We sought the strain along [010] under uniaxial stress at which the volume per atom of TiSi2 (Fddd) reaches 13.981 Å³ to within 0.020 Å³, using PBE calculations in VASP 6.6.1. Runs are available at -1.5, -0.75, 0, +0.75 and +1.5 % and at no other settings.

The search started at 0 %, where the value obtained was 14.161 Å³.

The value obtained so far was too high. Since stretching a crystal usually gives it more volume, the next run used -1.5 %, which gave 13.977 Å³. With this value inside the tolerance, the search was concluded.